At which biaxial strain in the (001) plane the minimum direct gap of CdO (rock salt) comes to 2.294 eV, within 0.005 eV, is settled here by calculations with HSE06 in the unnamed plane-wave code. Only the settings -1.6, -0.8, 0 and +0.8 % were available for the runs.

A first run is made at 0 % and gives 2.264 eV. The value is too low. Which way to move is not yet known from one run, so +0.8 % is tried next and gives 2.197 eV. Since the last step moved away from the target, the search turns to -0.8 % on the other side, giving 2.276 eV. Moving on in the same direction, the next run is at -1.6 % and gives 2.297 eV. The tolerance is satisfied at this point, which concludes the search. Interpolating between the runs gives about -1.486 % as the setting for exactly 2.294 eV.

The table below lists all runs described above, in the order in which they were carried out.

\begin{tabular}{lr}
\hline
strain (\%) & minimum direct gap (eV) \\
\hline
0 & 2.264 \\
0.8 & 2.197 \\
-0.8 & 2.276 \\
-1.6 & 2.297 \\
\hline
\end{tabular}